This memo reports a search among 14 crystals that contain hafnium for one with a mean nearest-neighbour distance of 2.7034 Å, to within 0.0300 Å. Candidates are calculated one after another with r2SCAN using VASP 6.6.1. Already available for all candidates is the mean atomic mass, shown below.

```
candidate	mean atomic mass (u)
Hf2SiGe (Pmmm)	114.4
HfPbS3 (cubic perovskite)	96.4
Hf2NbN3 (Cmmm)	82.0
HfTi7Si8 (Fmmm)	46.1
ZrHfSe4 (Pc)	97.6
ZrHf2NbN4 (P4/mmm)	74.6
HfPtSn2Se8 (C2/m)	103.6
Zr2HfTiO8 (I-42m)	44.7
HfVO4 (Pmc2_1)	48.9
HfTaNb2C4 (Cmmm)	74.2
ZrHf2O6 (P-3m1)	60.5
HfW2Si6 (C222)	79.4
SrHfSb2 (R-3m)	127.4
ZrHfTiGeO8 (Pm)	43.2
```

For crystals that contain hafnium, earlier results link a higher mean atomic mass to a larger mean nearest-neighbour distance in most cases. The choice of candidates follows that trend. First up is HfTi7Si8, at 2.6234 Å. Next, ZrHf2O6, picked for its higher mean atomic mass of 60.5 u because the last value was too low. It returns 2.1775 Å. The result for ZrHf2O6 moved away from the target, against the rule of thumb, so mean atomic mass is not all that counts. The search continues. Since the result falls short, HfPtSn2Se8 is chosen for its higher mean atomic mass of 103.6 u. Result: 2.5955 Å. A straight line through the last two results puts the target at a mean atomic mass of about 114.7 u. Of the remaining candidates, Hf2SiGe comes nearest (114.4 u), and it gives 2.7047 Å. The crystal meets the requirement, so no further candidates are checked. Total: four runs.